We seek the thickness of a film with (11-20) faces at which VAlC2 (R3m) has a mean nearest-neighbour distance of 1.8619 Å, to within 0.0009 Å. The mean nearest-neighbour distance is calculated with PET-MAD-S 1.6+D3(BJ) using UPET 0.3.1. Consider only 4.9, 6.5, 8.1 and 9.8 Å, since runs at any other setting are not possible here.

We begin at 4.9 Å and obtain 1.8456 Å. The first value is too low, and it was obtained at an end of the range. Only one direction is left. Setting 6.5 Å gives 1.8519 Å. The change was in the right direction but insufficient. Continuing to 8.1 Å gives 1.8617 Å. This lies within the tolerance, and the search ends.